Determination of the biaxial strain in the (10-10) plane at which InBO3 (R-3c) attains a specified mean nearest-neighbour distance

For InBO3 (R-3c), the biaxial strain in the (10-10) plane is to be found at which the mean nearest-neighbour distance equals 1.5170 Å within 0.0010 Å. Runs are made with PET-OMAD-S in UPET. Calculations are available only at the settings -4.5, -3, -1.5 and 0 %.

A first calculation is made at 0 %, with the result 1.5389 Å. So far the value is too high. It is known that stretching a crystal usually moves its atoms apart, and the search is therefore moved to −3 %, where 1.5239 Å results. A straight line through the last two runs reaches the target at about −4.4 %. The nearest available setting, −4.5 %, gives 1.5174 Å. The tolerance is met, and no further runs are needed. In all, three runs were made.